## Share of Cl replaced by Br as a handle on the electronic permittivity of KCl (rock salt)

The question is at which share of Cl replaced by Br the electronic permittivity of KCl (rock salt) reaches 2.347, within 0.010. I answered it with r2SCAN calculations in the unnamed plane-wave code. For reference, the setup only allows runs at 0, 25, 50, 75 and 100 %.

I started at 0 % and got 2.249. Since the first run used an extreme setting and its value was too low, the search can only move one way from there. The next run, with 50 %, gave 2.344. Good enough, as it's inside the tolerance, and the search ends there.